Using r2SCAN in VASP, the share of Ni replaced by Pd is varied until the lattice parameter c of Co2Ni3Si10 (Immm) lies within 0.030 Å of 19.172 Å. Only the settings 0, 33.3, 66.7 and 100 % were available for the runs.

The first run, at 33.3 %, gives 19.095 Å. This is too low, and one run does not show which way to go, so a second run is made at 100 %. It gives 19.792 Å. Between 33.3 % and 100 % the value crosses the target. The next run, at 66.7 %, gives 19.161 Å. With this value inside the tolerance, the search stops after three runs.